Task: find the share of P replaced by As that brings the lattice parameter a of AlGa2P3 (I-4m2) to 3.9022 Å. The result may deviate by 0.0080 Å. We compute with PBEsol in VASP 6.6.1. The available settings are 0, 33.3, 50, 83.3 and 100 %. No others can be used.

The search begins at 83.3 %. This gives 3.9814 Å. The value lies above the target. The direction is not yet known. So we try 50 %, which gives 3.9304 Å. A straight line through the last two runs reaches the target at about 32 %. The nearest available setting is 33.3 %. It gives 3.9027 Å. The target of 3.9022 Å is met within the tolerance. The search stops here.